This search looks for the pressure that brings the density of states near the Fermi level of TaCo3 (R-3m) to 1.022 states/eV per atom within 0.004 states/eV per atom, using VASP with PBEsol. Calculations are possible at 0, 5, 10 and 15 GPa, and at no other settings.

Running at 0 GPa first, we obtain 1.080 states/eV per atom. With the first run at the end of the range already too high, every remaining candidate lies on one side. The workflow picks 5 GPa and obtains 1.050 states/eV per atom.

The last two results, joined by a straight line, point to about 9.7 GPa. Running at the nearest available setting, 10 GPa, gives 1.023 states/eV per atom. The result falls within the tolerance, which completes the search.